## The ionisation energy of films that contain sulfur and the choice of a crystal

The task is to find which of 9 films that contain sulfur has an ionisation energy of 6.367 eV, within 0.090 eV. The ionisation energy is calculated with revTPSS in VASP 6.6.1, one candidate at a time. Before these calculations were made, the structures were relaxed with PBE, a different method. The following table gives, for each candidate, the band gap obtained in earlier calculations.

```
candidate       crystal structure    film  band gap (eV)
Ba2SO(11-20)                 P3m1   9.2 Å           2.41
SnS(010)                     Pnma  10.1 Å           0.95
Li4SeS(11-20)                R-3m   8.3 Å           3.58
Mg4CdS5(11-20)                R3m   6.1 Å           2.89
Cd2SeS(11-20)                P3m1   8.6 Å           1.85
SnPbTeS(11-20)                R3m   8.8 Å           1.02
NaS(10-10)                  P-62m  17.7 Å           0.58
NaBiS2(11-20)                R-3m   8.1 Å           2.02
Mg2SeS(11-20)                P3m1  10.4 Å           3.31
```

Earlier results for films that contain sulfur show that those with a larger band gap mostly have a higher ionisation energy. This guides the choice of the next candidate.

For SnPbTeS(11-20), the first candidate, the calculation gives an ionisation energy of 4.590 eV.

The value falls short, so we pick Mg4CdS5(11-20), whose band gap is larger at 2.89 eV. It yields 6.067 eV.

A straight line through the last two points meets the target at a band gap of about 3.27 eV. The nearest candidate left, Mg2SeS(11-20) with 3.31 eV, gives 6.384 eV.

With this, the crystal that matches the target of 6.367 eV has been found.